Runs with PET-OMat-S in UPET search for the biaxial strain in the (001) plane that brings the volume per atom of Mn2CoNi (Pmmm) to 10.48 Å³, within 0.01 Å³. Runs are possible only at -1.5, -1, -0.5 and 0 %.

The first run, at -0.5 %, gives 10.54 Å³.
Current value: too high. It is known that stretching a crystal usually gives it more volume. Accordingly, -1.5 % comes next and gives 10.43 Å³.
Drawing a straight line through the last two results puts the target at about -1.05 %. The run at -1 %, the nearest setting, gives 10.48 Å³.
This lies within the tolerance. Done in three runs.